Selecting from crystals that contain rhodium by density of states near the Fermi level

Among 13 crystals that contain rhodium, we look for one with a density of states near the Fermi level of 0.45 states/eV per atom, within 0.05 states/eV per atom. The density of states near the Fermi level is calculated with LDA using SIESTA, for one candidate after another.

For each candidate we already know the mean atomic mass, as the following table shows.

\begin{tabular}{lrr}
\hline
candidate & structure & mean atomic mass (u) \\
\hline
Al2CoRh & Heusler & 54 \\
PdRh2 & Immm & 104 \\
NiRh3 & P-6m2 & 92 \\
RhRu & P4/nmm & 102 \\
Al3NiPtRh & P4mm & 73 \\
AuRh3 & Cmmm & 126 \\
TiRh7 & Fm-3m & 96 \\
Al4CoRh & P4/mmm & 45 \\
Al4Ni2AgRh & P4/mmm & 55 \\
Al3RhRu2 & P-3m1 & 64 \\
TiRh & CsCl type & 75 \\
TaCoRhRu & Pmmm & 111 \\
LiRh & WC type & 55 \\
\hline
\end{tabular}

Among crystals that contain rhodium, earlier results show a general pattern: where the mean atomic mass is higher, the density of states near the Fermi level is mostly higher as well. This helps guide the search.

Our first choice is RhRu, and its density of states near the Fermi level turns out to be 1.02 states/eV per atom. Too high. TiRh, with a lower mean atomic mass of 75 u, comes next. It yields 1.40 states/eV per atom. With TiRh, the value moved away from the target rather than towards it. The mean atomic mass alone does not decide the outcome, so the search goes on. Being above the target, this result points to a crystal with a lower mean atomic mass. Al4CoRh, whose mean atomic mass is 45 u, gives 0.42 states/eV per atom. Since the result lies within the tolerance of the target, this is the crystal we were searching for.